The band gap of NaSbS2 (C2/m) should come to 0.805 eV (tolerance 0.006 eV). The biaxial strain in the (001) plane is varied, and each setting is calculated with HSE06@PBE in GPAW 26.7.0. Geometries come from an earlier relaxation with r2SCAN. Runs can be done only at -1.5, 0, +1.5 and +3 %.

At 0 % the result is 0.772 eV. With the value below target, the next run goes to +3 % to see the trend. It gives 0.869 eV. The last two runs, joined by a straight line, put the target near +1.0 %. Next is +1.5 %, the nearest available, with 0.808 eV. That is within the tolerance of the target, so the search stops here.